Searching among films with (100) faces for a chosen ionisation energy

Calculations with PBEsol in VASP are made one candidate at a time, to find which of 11 films with (100) faces has an ionisation energy of 5.6 eV, within 0.1 eV. As a starting point, here is the mean nearest-neighbour distance of each candidate from earlier calculations.

```
candidate        crystal structure                    film  mean nearest-neighbour distance (Å)
Al3Ga2As4P(100)              I-4m2                   6.0 Å                                 2.42
LaScO3(100)                   Pnma                  11.5 Å                                 2.11
Hf2SO3(100)                      –  10 Å, S at the surface                                 2.09
SiGeO4(100)                 Pmn2_1                   8.4 Å                                 1.75
Mg3Zn2O5(100)                 C2/m                  13.0 Å                                 2.02
AlGa2N3(100)                Cmc2_1                   4.7 Å                                 1.85
Sc2GeTe4(100)                I-4m2                   8.7 Å                                 2.79
Zn3Se2S(100)                Cmc2_1                  11.7 Å                                 2.34
AlGa4N5(100)                   I-4                   7.1 Å                                 1.87
Ga3AsN2(100)                  Imm2                   6.9 Å                                 1.98
Hg5Te4S(100)                  Imm2                   4.5 Å                                 2.64
```

Among films with (100) faces, a larger mean nearest-neighbour distance has mostly gone together with a lower ionisation energy in earlier results, and that pattern guides the search.

The first candidate is Ga3AsN2(100), and its ionisation energy comes out as 5.3 eV. Below the target, then. Next in line is AlGa2N3(100), chosen for its smaller mean nearest-neighbour distance of 1.85 Å, and it gives 5.6 eV. This crystal fits, and the search ends here.